Finding the share of In replaced by Al that gives In3AsP2 (Cm) a chosen Poisson's ratio

Here the task is to find the share of In replaced by Al that brings the Poisson's ratio of In3AsP2 (Cm) to 0.2577, with a tolerance of 0.0020. The runs are done with PET-MAD-S 1.6+D3(BJ) in UPET. The runs I have available cover 0, 33.3, 50, 83.3 and 100 % and nothing in between.

The first run, at 33.3 %, gives 0.2893.

Too high, then. I do not yet know which way to move, so I try 50 %, which gives 0.2823.

I have not gone far enough yet, although the direction is right. At 100 % I get 0.2577.

That meets the target 0.2577 within the tolerance, and I stop.